**Target band gap of Cd5SeS4 (Cm): search over biaxial strain in the (010) plane**

For Cd5SeS4 (Cm), the biaxial strain in the (010) plane is to be found at which the band gap equals 1.63 eV to within 0.02 eV. The question is answered by calculations with GLLB-SC, using GPAW 26.7.0. All calculations were performed on structures previously relaxed with r2SCAN. No settings other than 0, +1, +2 and +3 % were considered in the calculations.

The value obtained in the first run, at 0 %, is 2.00 eV.
The extreme setting used first gave too high a value. Consequently, only the settings on one side were left to be tried, and the run with +1 % followed, yielding 1.89 eV.
The target is estimated at about +3.4 % by a straight line through the two latest runs. The nearest setting that can be used is +3 %, and it gives 1.64 eV.
The target 1.63 eV is thereby reached within the tolerance, and no further runs were made.